**Worked example: tuning the mean nearest-neighbour distance of KNaSe (half-Heusler) through the share of K replaced by Cs**

Using UPET 0.3.1 and PET-OMAD-S, we search for the share of K replaced by Cs at which KNaSe (half-Heusler) reaches a mean nearest-neighbour distance of 3.3545 Å within 0.0100 Å. Calculations are available only at the following settings: 0, 25, 50, 75 and 100 %.

Starting at 25 %, the calculation yields 3.1541 Å. So far the value is below the target. A second point at 75 % gives 3.2580 Å.

The last step helped but did not go far enough. At 100 % the result is 3.3543 Å. With this result inside the tolerance, the search ends after three runs.